The question for Fe3Co5B4 (Amm2) is at which strain along [010] under uniaxial stress its density reaches 7.911 g/cm³, within 0.004 g/cm³. We answer it with PBE calculations in VASP. The calculations can be done at 0, +1, +2 and +3 % and at no other settings.

The search begins at 0 %, with a result of 7.933 g/cm³. Our current value was too high. Physics helps here: stretching a crystal usually lowers its density. That fixes the side of the next setting, +2 %, and the run there gave 7.877 g/cm³. The last two runs define a straight line that crosses the target at about +0.8 %. At +1 %, the closest setting we can use, the result is 7.909 g/cm³. This result is inside the tolerance, so the search is complete.

The runs described so far are summarised below, in the order in which we made them.

```
strain (%)  density (g/cm³)
0                     7.933
2                     7.877
1                     7.909
```